In this exercise I search 11 crystals of space group C2/m for a volume per atom of 16.6 Å³, within 0.2 Å³, calculating one candidate at a time with PET-OMAD-S in UPET. I list the known mean atomic mass for each candidate here.

```
candidate,mean atomic mass (u)
Sc2Ga2InN5,41.4
Sc2AlGaN4,30.3
Y2SiGeO7,35.5
CaZnAg,71.1
Hf4ZnGa6Ag,108.8
Hf2WMoN4,86.6
Y2Sc3N5,38.3
NbReSi4,65.2
Ga3Pd7,95.4
W5Mo,169.2
Al13Os4,65.4
```

Among crystals of space group C2/m, earlier results show that a higher mean atomic mass mostly comes with a larger volume per atom. So I use the mean atomic mass to decide which candidate to try.

The first candidate is Sc2AlGaN4, and its volume per atom comes out as 10.0 Å³. This is too low, so I take a crystal with a higher mean atomic mass next: Hf4ZnGa6Ag, whose mean atomic mass is 108.8 u. It gives 16.5 Å³. That fits 16.6 Å³ within the tolerance, and the search ends after two runs.